### Screening sheets that contain selenium for a specified minimum direct gap

The task is to find, among 10 sheets that contain selenium, a crystal with a minimum direct gap of 0.93 eV within 0.03 eV. We use PBE+D3(BJ) in VASP and treat the candidates one by one.

The table below lists the mean nearest-neighbour distance for every candidate, taken from earlier calculations.

\begin{tabular}{lrr}
\hline
candidate & form & mean nearest-neighbour distance (Å) \\
\hline
YInSe2S & 3 layers & 2.702 \\
HfSeS & parallel, S over Hf & 2.582 \\
Bi2Sb2Se3S3 & single layer & 2.793 \\
ZrSe2 & 4 layers & 2.687 \\
BiSbTeSe2 & turned 180°, Se over Sb & 2.901 \\
AgBiP2Se6 & 2 layers & 2.338 \\
MoTeSe & turned 180°, Se over Mo & 2.599 \\
Ga2InSe2S & 2 layers & 2.443 \\
PtSn2Se4S2 & 2 layers & 2.546 \\
ReSeS & single layer & 2.445 \\
\hline
\end{tabular}

The choice of the next candidate follows a trend seen in earlier results for sheets that contain selenium: a larger mean nearest-neighbour distance mostly comes with a smaller minimum direct gap.

For YInSe2S, our first candidate, the calculation yields 0.61 eV. This result is too low, so we turn to a crystal with a smaller mean nearest-neighbour distance: PtSn2Se4S2, whose mean nearest-neighbour distance is 2.546 Å. It gives 0.91 eV. This crystal matches the target 0.93 eV and ends the search after two runs.